This section determines the number of layers at which In2SeS (R3m) attains a minimum direct gap of 1.232 eV, with a tolerance of 0.050 eV. All runs use PBE+D3(BJ) in GPAW 26.7.0. Only the settings 1, 2, 3 and 4 layers can be computed.

We begin at 3 layers. The result is 0.919 eV. The first result is too low. A second run at 2 layers is needed to see the trend, and it gives 1.212 eV. This value is close enough to the target of 1.232 eV. No further run is needed.